Finding the biaxial strain in the (0001) plane that gives Sc4Ga2PtIr (R-3m) a chosen in-plane stress

The question: at which biaxial strain in the (0001) plane does the in-plane stress of Sc4Ga2PtIr (R-3m) reach 1.4 GPa, within 0.3 GPa? Calculations with PET-OMat-S in UPET 0.3.1 answer it. Runs are available only at -1.6, -0.8, +0.8 and +1.6 %.

The starting point is −1.6 %. There the value is −3.2 GPa. At this point the value is too low. A known fact helps here: more stretching needs more tensile stress. It points the search toward −0.8 %. The value for −0.8 % is −1.6 GPa.

Draw a straight line through the last two results. It meets the target near +0.70 %. We run the nearest setting, +0.8 %, and get 1.5 GPa. This falls within the tolerance. No further runs are needed.